## A target change in volume per atom among point defects in crystals that contain tin

Using PBE+D3(BJ) in VASP, we work through 15 point defects in crystals that contain tin, one at a time, in search of a change in volume per atom of 3.997 % within 0.100 %. The following table shows the distance to the site's neighbours of each candidate, taken from earlier calculations.

<table>
<tr><th>candidate</th><th>crystal structure</th><th>defect</th><th>mean distance to neighbours (Å)</th></tr>
<tr><td>TaSnSe2S2</td><td>P3m1</td><td>5.56% Cl</td><td>2.76</td></tr>
<tr><td>Pt2SnSe6</td><td>C2/m</td><td>Cl-doped, cell of 27 atoms</td><td>2.59</td></tr>
<tr><td>HfSn2SeS5</td><td>P3m1</td><td>P-doped, cell of 36 atoms</td><td>2.62</td></tr>
<tr><td>HfSnSeS3</td><td>P3m1</td><td>Nb-doped, cell of 24 atoms</td><td>2.56</td></tr>
<tr><td>SnS2</td><td>CdI2 type</td><td>11.1% Ga, +1.6% biaxial strain in the (0001) plane</td><td>2.52</td></tr>
<tr><td>TiSnTe4</td><td>P3m1</td><td>V-doped, cell of 24 atoms</td><td>2.76</td></tr>
<tr><td>Sn3Se4S2</td><td>P3m1</td><td>Nb-doped, cell of 36 atoms</td><td>2.56</td></tr>
<tr><td>ZrSnSe4</td><td>P2/m</td><td>I-doped, cell of 24 atoms</td><td>3.04</td></tr>
<tr><td>PtSn2Se4S2</td><td>Cm</td><td>Cl-doped, cell of 27 atoms</td><td>2.68</td></tr>
<tr><td>ZrSnSeS3</td><td>P3m1</td><td>Cl-doped, cell of 24 atoms</td><td>2.76</td></tr>
<tr><td>TiSnS4</td><td>C2/m</td><td>25% Ga</td><td>2.48</td></tr>
<tr><td>HfSnSe2S2</td><td>Pm</td><td>La-doped, cell of 24 atoms</td><td>3.00</td></tr>
<tr><td>SnSe2</td><td>P6_3mc</td><td>Bi-doped, −3% biaxial strain in the (0001) plane, cell of 24 atoms</td><td>2.81</td></tr>
<tr><td>HfSnTe2S2</td><td>P3m1</td><td>Bi-doped, −0.5% biaxial strain in the (0001) plane, cell of 24 atoms</td><td>2.90</td></tr>
<tr><td>HfSnSe4</td><td>P2/m</td><td>As-doped, cell of 24 atoms</td><td>2.67</td></tr>
</table>

Among point defects in crystals that contain tin, a larger distance to the site's neighbours mostly goes with a larger change in volume per atom, according to earlier results. The search uses this to pick the next candidate.

The first candidate is SnS2 with 11.1% Ga, and its change in volume per atom comes out as -3.800 %. Since the result is too low, the next candidate has a larger distance to the site's neighbours. We choose I-doped ZrSnSe4 (3.04 Å) and obtain 3.946 %. This crystal is the one the search looks for, so it ends here.